Screening of crystals that contain bismuth for a specified band gap

Among 10 crystals that contain bismuth, the crystal with a band gap of 3.784 eV, within 0.100 eV, was searched for by calculating candidates individually with HSE06@PBE in GPAW 26.7.0. The structures were not relaxed in this step but had already been optimised with PBE+D3(BJ).

The candidates and their known mean atomic masses are listed in the table below.

| candidate | structure | mean atomic mass (u) |
|---|---|---|
| BiSb3TeSe2S3 | Cm | 95.60 |
| Bi3SbTe3SeS2 | Cm | 127.46 |
| BiI3 | P-3 | 147.42 |
| NbBiBr8 | C2/m | 94.11 |
| Al2BiPO8 | P222 | 35.16 |
| BiSbTeS2 | P2/m | 104.49 |
| Cd3Bi2S2Cl8 | C2/m | 73.53 |
| BiCl3 | P-3 | 78.83 |
| BiSbS3 | C2/m | 85.38 |
| AlBiO3 | R3m | 56.79 |

In previous work on crystals that contain bismuth, crystals with a higher mean atomic mass were found for the most part to have a smaller band gap. This observation informed the order in which candidates were examined.

The initial candidate was BiSbTeS2, whose band gap came out at 1.301 eV.

Since the value was too low, AlBiO3 was calculated next, its mean atomic mass of 56.79 u being lower. The result was 3.948 eV.

The result lies above the target. The next candidate, Cd3Bi2S2Cl8, has a higher mean atomic mass (73.53 u) and gave 3.738 eV.

As the value lies within the tolerance, this is the crystal sought, found after three runs.